Among 14 crystals of space group Cmmm, a crystal with a maximum zone-centre phonon frequency without LO shift of 226.20 cm⁻¹, within 20.00 cm⁻¹, is sought. The candidates are calculated individually with SevenNet-l3i5 in SevenNet. Each candidate is listed below together with its known mean atomic mass.

| candidate | mean atomic mass (u) |
|---|---|
| HfTi2MoO8 | 41.5 |
| IrSnO4 | 62.5 |
| MnFe3 | 55.6 |
| CaCdF4 | 38.1 |
| TiMo | 71.9 |
| FeWMoB2 | 71.5 |
| NiIr | 125.5 |
| HfTi2Pb3Se9 | 107.1 |
| RbKFe4As4 | 64.8 |
| ZnCdH4 | 30.3 |
| MnAl4NiRu2 | 53.0 |
| VMnO4 | 28.3 |
| ZrHf3O8 | 62.9 |
| In4TeSeO4 | 73.0 |

Previous calculations on crystals of space group Cmmm show that a lower maximum zone-centre phonon frequency without LO shift is mostly found together with a higher mean atomic mass. The next candidate is chosen with this in mind.

1. For the first candidate, IrSnO4, the maximum zone-centre phonon frequency without LO shift comes out as 740.11 cm⁻¹.
2. Since the value exceeds the target, the next candidate has a higher mean atomic mass. This is HfTi2Pb3Se9 (107.1 u), which yields 279.64 cm⁻¹.
3. The value lies above the target. Moving to a higher mean atomic mass, the next choice is NiIr (mean atomic mass: 125.5 u), with the result 243.70 cm⁻¹.

Since the value is sufficiently close to the target of 226.20 cm⁻¹, this is the crystal that was being looked for. The search required three runs.